You wanted to know at which biaxial strain in the (0001) plane In6SbAs2P3 (P3m1) has a mean nearest-neighbour distance of 2.5828 Å, to within 0.0007 Å. I ran PBEsol in VASP at several settings to find out. Only -1.5, -1, -0.5 and 0 % are available as settings for these runs.

The first run, at 0 %, gave 2.5868 Å.

With the current value too high, and given that stretching a crystal usually moves its atoms apart, the sensible next step was −0.5 %. It produced 2.5824 Å.

With that, the target of 2.5828 Å is met within the tolerance, and the search is done.

For exactly 2.5828 Å, interpolating between the runs suggests roughly −0.455 %.